**The minimum direct gap of Bi2O3 (P2_1/c) as the thickness of a film with (010) faces is varied**

We want to know the thickness of a film with (010) faces for which the minimum direct gap of Bi2O3 (P2_1/c) comes to 2.651 eV within 0.040 eV. Calculations with PBE+D4, carried out in VASP, will tell us. All calculations start from structures that were relaxed with PBEsol in a previous step. Keep in mind that runs are available only at 4, 8.1, 12.1 and 16.2 Å, so the answer has to be one of these values.

As a starting point we take 4 Å, and the result is 3.132 eV. Since the first run already sat at an end of the range and came out too high, the search can only move the other way. 8.1 Å gives 2.654 eV. This lies within the tolerance of the target, so the search ends here.